Using VASP 6.6.1 and revTPSS, the formation energy of 10 crystals of the Cu3Au type is calculated one candidate at a time until a value of −0.4003 eV/atom within 0.0300 eV/atom is found.

Earlier calculations give the volume per atom of every candidate, as listed in the following table.

```
candidate  volume per atom (Å³)
GaRu3                     13.67
CaSn3                     25.79
Zr3Ga                     20.02
Al3Rh                     14.23
MnPt3                     14.57
MnCu3                     11.98
CaPb3                     29.25
LaSn3                     26.45
MnAg3                     16.44
YSn3                      24.98
```

Earlier results for crystals of the Cu3Au type show that those with a larger volume per atom mostly have a lower formation energy. For crystals of the Cu3Au type, this is used to guide the choice.

1. A value of −0.6117 eV/atom is calculated for the first candidate, YSn3.
2. As the last value lies below the target, Zr3Ga, with a smaller volume per atom of 20.02 Å³, follows. It yields −0.3878 eV/atom.

The crystal sought is thereby found, and no further candidates are examined.